Calculations with PBE in Quantum ESPRESSO 7.5 are used to find at which share of In replaced by Ga the formation energy of In2O3 (Pbcn) equals −1.53 eV/atom, within 0.01 eV/atom. Calculations are available only at 0, 37.5, 50, 75 and 100 %.

The search begins at 100 %, which gives −1.74 eV/atom. At the first setting, which lies at the edge of the range, the value was too low. The search continues on the only side left, with 75 %, and the result is −1.67 eV/atom.

The last two runs, joined by a straight line, point to about 25 %. The nearest setting on offer is 37.5 %. It gives −1.60 eV/atom. The value came closer but not close enough, so the search continues further, at 0 %. It gives −1.53 eV/atom. That is close enough to the target of −1.53 eV/atom, and the search stops here.